# Finding the pressure that gives La2TiFeS6 (Fm-3m) the wanted mean nearest-neighbour distance

Here the target is a mean nearest-neighbour distance of 2.396 Å for La2TiFeS6 (Fm-3m), within 0.002 Å, and the quantity we vary is the pressure. Calculations are done with PBEsol in VASP. Keep in mind that calculations are available only at 0, 1.5, 3, 4.5 and 6 GPa, so the answer has to be one of these settings.

The first run, at 0 GPa, gives 2.419 Å. So far the result is too high. Recall that pressure usually brings the atoms closer together. Following that, we try 1.5 GPa next and obtain 2.408 Å.

Drawing a straight line through the last two results, we expect the target at about 3.1 GPa. The nearest setting we can use is 3 GPa, and it gives 2.397 Å. The target is met within the tolerance, and the search is complete.